Here we search for the strain along [100] under uniaxial stress at which the uniaxial stress of Sc4InN5 (C2/m) equals -3.874 GPa to within 0.700 GPa, using PBEsol in VASP 6.6.1. Calculations are only available at the following settings: -2, -1, +1 and +2 %.

Our first run is at +2 % and gives 7.145 GPa.

The value so far is too high. Since more stretching needs more tensile stress, the next setting to try is -1 %, which gave -3.656 GPa.

That falls within the tolerance, which finishes the search after two runs.